Among 13 crystals of space group Cm, we want the one whose band gap lies within 0.09 eV of 0.42 eV. We calculate the band gap for one candidate at a time with LDA, using VASP. Structural relaxation was done separately, with PBEsol, ahead of the calculations reported here. The candidates and their known mean atomic mass are listed below.

| candidate | mean atomic mass (u) |
|---|---|
| Zn3SeS2 | 56.54 |
| WSiGe | 94.85 |
| Ge3TeSeS | 76.09 |
| Al2Ga3InAs6 | 68.96 |
| Al4SbAs2P | 51.31 |
| Ga5BP6 | 45.44 |
| Al3InN4 | 31.47 |
| ZrCu | 77.39 |
| CuAgSnSe3 | 87.84 |
| TiNb2MoO8 | 38.14 |
| TiNb2WO8 | 45.46 |
| AlGa2InO6 | 37.72 |
| Al2GaIn2As5 | 72.79 |

Among crystals of space group Cm, a higher mean atomic mass has mostly gone with a smaller band gap in earlier results, and this guides which candidate to try next.

The calculation for Ga5BP6, our first candidate, returns 1.05 eV. Too high. We move to a crystal with a higher mean atomic mass, namely Zn3SeS2 (56.54 u), which gives 1.58 eV. The result for Zn3SeS2 moved away from the target, against the rule of thumb, so mean atomic mass is not all that counts. The search continues. To bring the value down toward the target, we try a higher mean atomic mass. CuAgSnSe3, at 87.84 u, gives 0.00 eV. A straight line through the last two results suggests a mean atomic mass near 79.52 u. ZrCu, at 77.39 u, is the nearest remaining candidate and yields 0.00 eV. Since the value is too low, the next choice is Al2Ga3InAs6, whose mean atomic mass of 68.96 u is lower. It yields 0.38 eV. That meets the requirement, and this crystal is the one the search was after. The search took five runs.